The task is to find, among 13 crystals that contain barium, a crystal with a net spin moment per atom of 0.23 μB within 0.02 μB. We use PBE in CP2K and treat the candidates one by one. Before these calculations, we relax the crystal structures with PBEsol.

The starting point is the density of states near the Fermi level of each candidate, which earlier calculations supply as follows.

| candidate | DOS within 0.2 eV of the Fermi level (states/eV per atom) |
|---|---|
| BaSrMn2O5 (Pmmm) | 0.14 |
| BaTi3O6 (R32) | 0.52 |
| BaNbMnP2 (I-4m2) | 0.50 |
| Ba2FeMoO6 (Fm-3m) | 0.18 |
| BaSrRu2O6 (Imm2) | 1.06 |
| Ba2CoWO6 (Fm-3m) | 0.47 |
| Ba2RuSnO6 (Fm-3m) | 0.45 |
| BaYMnCuO5 (P4mm) | 0.22 |
| Ba2TaRuO6 (Fm-3m) | 0.34 |
| Ba2TiRuO6 (Pmm2) | 0.40 |
| BaNbMnSb2 (I-4m2) | 0.56 |
| BaSrRu2O6 (P4/mmm) | 1.03 |
| BaCrSb2 (I4/mmm) | 0.73 |

The choice of the next candidate follows a trend seen in earlier results for crystals that contain barium: a higher density of states near the Fermi level mostly comes with a smaller net spin moment per atom. The search starts with BaSrRu2O6 (P4/mmm). Its net spin moment per atom is 0.00 μB. This result is too low, so we turn to a crystal with a lower density of states near the Fermi level: BaCrSb2, whose density of states near the Fermi level is 0.73 states/eV per atom. It gives 0.00 μB. We are below the target and move to Ba2RuSnO6, whose density of states near the Fermi level of 0.45 states/eV per atom is lower. This gives 0.22 μB. This is the crystal the search looks for, and the search ends after three runs.